A wanted surface energy among films that contain tantalum

Here, 12 films that contain tantalum are candidates. One of them should have a surface energy of 1.2 J/m², within 0.1 J/m². The candidates are calculated one by one with PBE, using CP2K 2026.2.

Earlier calculations give the following values of mean nearest-neighbour distance for the candidates.

\begin{tabular}{lrrr}
\hline
candidate & crystal structure & film & mean nearest-neighbour distance (Å) \\
\hline
TaNO(001) & P2\_1/c & 5.1 Å & 1.9121 \\
TaGe2(0001) & P6\_222 & 6.7 Å & 2.6583 \\
TaWO4(100) & Cmmm & 7.0 Å & 1.9596 \\
LuTaO4(001) & P2/c & 10.5 Å & 1.9375 \\
CaTa2O6(100) & P4\_2/mnm & 4.9 Å & 1.9075 \\
LaTi2TaO8(100) & I-4m2 & 7.1 Å & 1.8713 \\
TaC(11-20) & P6\_3/mmc & 3.7 Å & 2.0326 \\
TaSiGe(0001) & P3\_212 & 11.1 Å & 2.5929 \\
ScTaO4(001) & P2/c & 7.7 Å & 1.9229 \\
TaNbN2(010) & Imm2 & 5.7 Å & 2.0849 \\
TaNbN(100) & P4/nmm & 4.7 Å & 2.0753 \\
TaW(010) & Cmmm & 11.5 Å & 2.7539 \\
\hline
\end{tabular}

For films that contain tantalum, earlier results indicate that mean nearest-neighbour distance and surface energy mostly rise together. The candidates are chosen with this in mind. The first choice is TaGe2(0001), with a result of 1.8 J/m². Too high a value is found. Next comes TaSiGe(0001), whose mean nearest-neighbour distance is smaller, at 2.5929 Å. The result is 2.0 J/m². For TaSiGe(0001), the value moved the wrong way. The mean nearest-neighbour distance is therefore not the only factor. The search goes on. We need a smaller mean nearest-neighbour distance and take TaNbN2(010), with 2.0849 Å. It returns 3.1 J/m². Against the rule of thumb, TaNbN2(010) led away from the target. Clearly, the mean nearest-neighbour distance does not decide everything. Further candidates are tried. Being too high, this calls for a candidate with a mean nearest-neighbour distance that is smaller. LaTi2TaO8(100), at 1.8713 Å, gives 0.1 J/m². The target is placed at a mean nearest-neighbour distance of about 1.9496 Å by a straight line. The nearest candidate left is TaWO4(100), with 1.9596 Å. It gives 1.3 J/m². This crystal is accordingly the one looked for, and no further crystals are examined.